The question addressed here is at which strain along [010] under uniaxial stress the density of ZnSnO3 (C2/m) reaches 5.979 g/cm³, within 0.005 g/cm³. It is answered by PET-OMat-S calculations in UPET 0.3.1. Only the settings -2, -1, 0, +1 and +2 % are accessible to the calculations.

At 0 %, the first calculation yields 6.027 g/cm³.

The current value is too high. It is known that stretching a crystal usually lowers its density. The search therefore moves to +1 %, which yields 6.005 g/cm³.

The straight line through the two most recent results meets the target at roughly +2.2 %. At +2 %, the nearest setting that can be used, the calculation gives 5.982 g/cm³.

With this result inside the tolerance, the search ends.